Calculations with PBEsol, carried out in VASP 6.6.1, are used to find the biaxial strain in the (001) plane at which Mn2Cu3 (C2/m) has a density of 8.30 g/cm³, to within 0.01 g/cm³. At settings other than 0, +1, +2 and +3 %, no runs could be done.

At 0 %, the first calculation yields 8.37 g/cm³. It is known that stretching a crystal usually lowers its density. With the current value too high, the search therefore moves to +2 %, where the result is 8.23 g/cm³. A straight line fitted through the two latest points meets the target near +1.0 %. The closest setting available, +1 %, yields 8.30 g/cm³. This result is close enough to the target of 8.30 g/cm³, so the search stops here, after three runs in total.